For Ga2Cd2O5 (P-3m1), the pressure giving a lattice parameter a of 3.1009 Å, with a tolerance of 0.0020 Å, was searched for. The calculations were carried out at the rev-vdW-DF2 level using Quantum ESPRESSO. Only the settings 0, 2, 4 and 6 GPa can be used for the runs.

The search was started at 4 GPa. The result was 3.0899 Å. A value that is too low has been obtained up to this point. Since pressure usually shortens the lattice parameters, the setting 2 GPa is selected next, and the result is 3.1009 Å. The tolerance is met, and the search is concluded with two runs in total.